Searching films that contain oxygen for a target ionisation energy

Target: an ionisation energy of 9.057 eV, within 0.100 eV. The candidates are 15 films that contain oxygen. Their ionisation energy is calculated one by one with PBE0@PBE in GPAW. The geometries were not relaxed in these runs. They had been relaxed with PBEsol before.

For each candidate, the band gap is known from previous calculations. The table collects these values.

```json
[
  {"candidate": "Mg2ZnGeO4(110)", "crystal structure": "–", "film": "8 Å, Ge at the surface", "band gap (eV)": 3.678},
  {"candidate": "Mg2CdO3(110)", "crystal structure": "I4/mmm", "film": "8.9 Å", "band gap (eV)": 3.607},
  {"candidate": "Si2N2O(010)", "crystal structure": "Cmc2_1", "film": "8.3 Å", "band gap (eV)": 5.231},
  {"candidate": "Ga2O3(100)", "crystal structure": "C2/m", "film": "11.9 Å", "band gap (eV)": 4.726},
  {"candidate": "ZrO2(001)", "crystal structure": "Pnma", "film": "9.7 Å", "band gap (eV)": 6.117},
  {"candidate": "Ta2O5(010)", "crystal structure": "Cmmm", "film": "6.5 Å", "band gap (eV)": 4.455},
  {"candidate": "MgTa2O6(001)", "crystal structure": "P4_2/mnm", "film": "4.6 Å", "band gap (eV)": 4.376},
  {"candidate": "KAgSiO3(001)", "crystal structure": "C2/c", "film": "10.0 Å", "band gap (eV)": 4.296},
  {"candidate": "LiInO2(11-20)", "crystal structure": "R-3m", "film": "4.8 Å", "band gap (eV)": 3.431},
  {"candidate": "Mg2ZnCdO4(110)", "crystal structure": "P4mm", "film": "11.0 Å", "band gap (eV)": 3.224},
  {"candidate": "K2SeBr2O5(11-20)", "crystal structure": "–", "film": "12 Å, Se at the surface", "band gap (eV)": 4.180},
  {"candidate": "MgZnO2(11-20)", "crystal structure": "R3m", "film": "9.7 Å", "band gap (eV)": 4.404},
  {"candidate": "HfSiO4(110)", "crystal structure": "I4_1/amd", "film": "11.6 Å", "band gap (eV)": 7.159},
  {"candidate": "Sr2ZnWO6(010)", "crystal structure": "P2_1/c", "film": "5.6 Å", "band gap (eV)": 5.420},
  {"candidate": "HfSO(001)", "crystal structure": "P2_13", "film": "8.4 Å", "band gap (eV)": 4.038}
]
```

The candidates are films that contain oxygen. For such films that contain oxygen, earlier results link a larger band gap with a higher ionisation energy in most cases. The choice relies on this link.

Mg2ZnCdO4(110) is calculated first. Its ionisation energy is 6.198 eV.

That is too low. The next candidate has a larger band gap. It is Sr2ZnWO6(010), with a band gap of 5.420 eV. It gives 6.893 eV.

Too low. The next pick is HfSiO4(110), whose band gap is larger, at 7.159 eV. The result is 9.585 eV.

That is too high. The next candidate has a smaller band gap. It is ZrO2(001), with a band gap of 6.117 eV. It gives 9.062 eV.

That is the crystal looked for. No further candidates are needed.